Calculations with LDA in CP2K are made, one candidate after another, to find which of 10 crystals that contain gallium reaches a band gap of 2.39 eV within 0.05 eV. All structures used here were first relaxed with r2SCAN. The candidates, together with their known mean atomic mass, are as follows:

```
candidate                mean atomic mass (u)
CaGaC (P4/nmm)                           40.6
Ga3In3Sb2As2P2 (Pmn2_1)                  84.1
GaCu2Ag (P4/mmm)                         76.2
Ga2O3 (Ia-3)                             37.5
Zn3GaInO6 (R3m)                          43.3
Ga6Bi5Sb (Pmm2)                         132.1
Ga2AsP (R3m)                             61.3
Al2GaIn5Sb2As6 (Pm)                      86.9
AlGaIn2O6 (Cm)                           42.2
Ga6As5P (Cm)                             68.7
```

Among crystals that contain gallium, a higher mean atomic mass has generally gone together with a smaller band gap in earlier results, and the search makes use of this.

The first candidate is Ga6Bi5Sb, for which the band gap comes out as 0.00 eV. This is too low, so a crystal with a lower mean atomic mass is taken next: Zn3GaInO6, whose mean atomic mass is 43.3 u. It gives 0.36 eV. The value lies below the target. The search therefore turns to Ga2O3, whose mean atomic mass of 37.5 u is lower, and obtains 2.40 eV. This crystal is the one sought, and the search concludes after three runs.